We searched for the strain along [001] under uniaxial stress that gave GaAlN2 (P-4m2) a volume per atom of 10.863 Å³, within 0.007 Å³. The calculations used r2SCAN in VASP. The available settings were -3, -2, -1 and 0 %. No others could be used.

We started at −2 %. The result was 10.847 Å³. We had a value that was too low. The physics was clear: stretching a crystal usually gives it more volume. So −1 % came next. Its result was 10.880 Å³. Results for the neighbouring settings −2 % and −1 % bracketed the target of 10.863 Å³. Neither was close enough. The best was −2 %, with 10.847 Å³. A straight line between the two results hit the target at about −1.5 %. No setting was found.